We sought to identify which of 12 crystals that contain magnesium has a band gap of 2.29 eV, to within 0.10 eV, by calculating the band gap of one candidate at a time with RPBE in Quantum ESPRESSO 7.5. Structural relaxation had been performed separately, using PBEsol, before the properties were calculated.

The candidates and their known mean atomic masses are listed in the table below.

| candidate | structure | mean atomic mass (u) |
|---|---|---|
| Mg2P2O7 | C2/m | 20.2 |
| Mg2SnO4 | spinel | 33.0 |
| MgZnO2 | P-4m2 | 30.4 |
| Mg3SbP | P3m1 | 45.1 |
| Mg2Si | antifluorite | 25.6 |
| Mg4SiSnO8 | F-43m | 26.6 |
| RbYMg4Sb4 | P2/m | 75.9 |
| MgZnO2 | R3m | 30.4 |
| Mg3Te2Se | P3m1 | 67.8 |
| RbLuMg4Sb4 | P2/m | 84.5 |
| Mg2Hg3O5 | Imm2 | 73.0 |
| Mg2Zn3HgO6 | C2 | 45.1 |

Among crystals that contain magnesium, earlier results show that a higher mean atomic mass generally goes with a smaller band gap. This trend guided the choice of candidates. We began with Mg4SiSnO8, for which the band gap was calculated to be 3.38 eV. To lower the value, a candidate with a higher mean atomic mass was selected. Mg2Zn3HgO6, with 45.1 u, gave 0.78 eV. A straight line through the last two results places the target at a mean atomic mass of about 34.4 u. Of the remaining candidates, Mg2SnO4 (33.0 u) comes closest, and it gave 2.24 eV. This crystal thus satisfies the target of 2.29 eV and concludes the search.